We want to find the pressure at which Ba2SiO4 (Pnma) has a density of 5.7 g/cm³, with a tolerance of 0.1 g/cm³. To do this, we run rigid-ion Morse calculations in LAMMPS 22 Jul 2025 at several settings. Only a fixed set of settings is available for the runs, namely 0, 1.5, 3 and 6 GPa.

At 0 GPa, the starting point, the calculation yields 5.3 g/cm³. The result so far is too low. Since pressure raises the density, the next setting should lie on the side that corrects this, so we ran 1.5 GPa, which gave 5.4 g/cm³. A linear estimate from the last two runs puts the target at roughly 6.0 GPa. The nearest setting available is 6 GPa, and the run there yields 5.7 g/cm³. This result meets the target within the tolerance, so we stopped the search at this point.